For SnTe (Pnma), the question was which pressure would bring the lattice parameter b to 4.41 Å, within 0.01 Å. Runs with rev-vdW-DF2 in VASP were made to settle it. Only 0, 1, 2, 3 and 4 GPa were open to calculation, so the answer had to be chosen from among these values.

The first run, at 3 GPa, gave 4.38 Å. The result so far was too low. Since pressure usually shortens the lattice parameters, the next run used 1 GPa, which gave 4.45 Å. Drawing a straight line through the last two results, we estimated the target at about 2.1 GPa. We ran at 2 GPa, the nearest available setting, and obtained 4.41 Å. The value was within the tolerance of the target, which ended the search.